### Finding the biaxial strain in the (001) plane that gives In4Ni6AgPd (Pmm2) a target density

The aim here is to find the biaxial strain in the (001) plane at which In4Ni6AgPd (Pmm2) has a density of 8.142 g/cm³, within 0.010 g/cm³, using PBE calculations in the unnamed code. The workflow supports runs at the following settings only: 0, +0.75, +1.5 and +2.25 %.

Starting at +1.5 % gives a value of 8.217 g/cm³.

At this point the result is too high. It is known that stretching a crystal usually lowers its density, so the search moves to +2.25 %, obtaining 8.147 g/cm³. With this value inside the tolerance, the workflow finishes.